The biaxial strain in the (111) plane is to be found at which NaI (rock salt) has an in-plane stress of -0.150 GPa, within 0.030 GPa. Calculations are done with PBEsol in GPAW 26.7.0. The available settings are limited to -1, -0.5, +0.5 and +1 %.

The first run is made at -1 %. Result: -0.278 GPa.

The value so far is too low. Since more stretching needs more tensile stress, +0.5 % was run next. It gave 0.131 GPa.

The last two runs, joined by a straight line, point to about -0.53 %. At -0.5 %, the nearest available, -0.136 GPa is obtained.

This is close enough to the target. The search was completed in three runs.